The question is at which biaxial strain in the (110) plane the in-plane stress of C (diamond) reaches 32.03 GPa, within 4.00 GPa. This can be answered with calculations using PBEsol in VASP 6.6.1. Of all the settings one might want, only -3, -1.5, +1.5 and +3 % can actually be computed.

The first calculation is at -3 % and yields -42.21 GPa. Here it helps to recall that more stretching needs more tensile stress. The value is currently too low, so the next run uses +1.5 % and gives 17.69 GPa. Drawing a straight line through the last two points puts the target near +2.6 %. I used +3 %, the closest available setting, and got 33.22 GPa. That is within tolerance of the target, so the search stops here.

The full list of runs, in the order they were carried out, is below.

```
strain (%),in-plane stress (GPa)
-3,-42.21
1.5,17.69
3,33.22
```